### Search over biaxial strain in the (001) plane for a given band gap of ZrHfO4 (P-4m2)

Which biaxial strain in the (001) plane brings the band gap of ZrHfO4 (P-4m2) to 6.37 eV, within 0.02 eV? Calculations with HSE06@PBE, done in GPAW, settle this. These calculations start from structures relaxed with another method, PBE. The available settings are -1, 0, +1 and +2 %. No other setting can be run.

First run at +1 %. Result: 6.08 eV. The value is too low. One run does not show the direction. A second run at +2 % gives 5.88 eV.

From the last two runs, a straight line puts the target at about -0.4 %. At 0 %, the closest setting, the run gives 6.27 eV. Right direction, too short a step. Next run further on, at -1 %: 6.36 eV. The run at -1 % gives 6.36 eV. This meets the target of 6.37 eV. Total: four runs.

Each run described above appears in the table, in the order in which it was made.

```
strain (%),band gap (eV)
1,6.08
2,5.88
0,6.27
-1,6.36
```